We want to find the strain along [100] under uniaxial stress at which the mean nearest-neighbour distance of Pb2O3 (Cmcm) reaches 2.2354 Å, within 0.0009 Å. To answer this, we run calculations with PET-MAD-S 1.6 in UPET. For this question, the available settings are -2, -1, 0, +1 and +2 %, and we cannot compute any values in between.

We begin with a run at 0 %, which gives 2.2429 Å. So far the result is too high. We know that stretching a crystal usually moves its atoms apart. This points to -1 %, which yields 2.2380 Å. A linear estimate from the last two points puts the target at about -1.5 %. The closest setting available is -2 %, and it yields 2.2335 Å. The target of 2.2354 Å lies between the results for -2 % and -1 %, two neighbouring settings, but neither result falls within the tolerance. The closest is -2 %, with 2.2335 Å. A straight line between the two results reaches the target at about -1.6 %.